Search for a target minimum direct gap among crystals of four elements

Among 10 crystals of four elements, the one with a minimum direct gap of 1.558 eV, within 0.200 eV, is sought. Candidates are calculated one after another with GLLB-SC, using GPAW. Before these calculations, the structures had been relaxed with LDA.

The mean atomic mass of each candidate is already known and is listed below.

| candidate | structure | mean atomic mass (u) |
|---|---|---|
| Y4Te4SeS | Imm2 | 97.71 |
| Ge3TeSeS | P3m1 | 76.09 |
| Ba2CaTeO6 | I4/m | 53.83 |
| Sr3MgPtO6 | R-3c | 52.57 |
| RbNaPb2Cl6 | P4/mmm | 73.56 |
| BaCaTi2O6 | P4/mmm | 36.91 |
| K2Zn3TeN2 | P6/mmm | 53.74 |
| SiGeN2O | Cm | 28.95 |
| ZnPbTeSe | P3m1 | 119.79 |
| InCuPI | R3m | 84.06 |

The choice was guided by a trend found in earlier results for crystals of four elements: where the mean atomic mass is higher, the minimum direct gap is mostly smaller.

1. Ba2CaTeO6 is calculated first and gives 6.308 eV.
2. The value exceeds the target. The next candidate therefore has a higher mean atomic mass: ZnPbTeSe, at 119.79 u, which gives 1.647 eV.

This crystal is therefore the one sought.